The aim is to find the biaxial strain in the (11-20) plane at which the minimum optical phonon frequency of LiCoO2 (R-3m) reaches 237.3 cm⁻¹, within 0.6 cm⁻¹. Calculations with PET-MAD-S 1.6 in UPET answer this. Runs were possible only at the settings -1.5, -1, -0.5 and 0 %.

The starting point is −0.5 %. It gives 233.2 cm⁻¹. This undershoots the target. To learn which way to move, we try 0 %. The result is 229.4 cm⁻¹.

By a linear estimate, the target lies at roughly −1.04 %. The run is made at −1 %, the nearest available setting. It returns 237.4 cm⁻¹. This value meets the target of 237.3 cm⁻¹ within the tolerance. The search is complete.